**Finding the pressure at which CoRh (R-3m) reaches a target density**

Calculations with PBEsol in VASP 6.6.1 are used to find the pressure at which the density of CoRh (R-3m) equals 11.18 g/cm³ within 0.03 g/cm³. Runs are restricted to 0, 4, 8 and 12 GPa, and the search is confined to these settings.

The search begins at 12 GPa, with a result of 11.56 g/cm³. It is known that pressure raises the density. Because the current value is too high, the next run used 4 GPa and obtained 11.19 g/cm³. Since the result is within the tolerance, the search ends.